# Lattice parameter a of CrAl3O6 (R3) as a function of pressure

For CrAl3O6 (R3), which pressure gives a lattice parameter a of 4.847 Å? Within 0.002 Å is close enough. Calculations with PBE in VASP 6.6.1 will tell. Runs are only possible at 0, 1.5, 3 and 6 GPa.

At 0 GPa, the starting point, the value is 4.867 Å. The result so far is too high. Physics gives a guide here: pressure usually shortens the lattice parameters. Following it, we choose 1.5 GPa and obtain 4.856 Å. Fit a straight line to the last two points. It meets the target at about 2.7 GPa. So the next run is at 3 GPa, the nearest setting, and gives 4.847 Å. The result of 4.847 Å at 3 GPa is within tolerance. That took three runs in all.